## The thickness of a film with (11-20) faces at which AlBN2 (P3m1) reaches a given band gap

Question: at which thickness of a film with (11-20) faces does the band gap of AlBN2 (P3m1) reach 2.789 eV, within 0.040 eV? Calculations with PBE in CP2K answer it. The calculations can be done at 4.3, 5.7, 7.1 and 8.6 Å and at no other setting.

The search begins at 4.3 Å, with a result of 1.914 eV.

The first run used a setting at one end of the range. Its result was too low. Only settings on one side remain. The next run uses 7.1 Å and gives 2.535 eV.

Right direction, too short a step. So 8.6 Å is next. Result: 2.780 eV.

This lies within the tolerance. The search ends.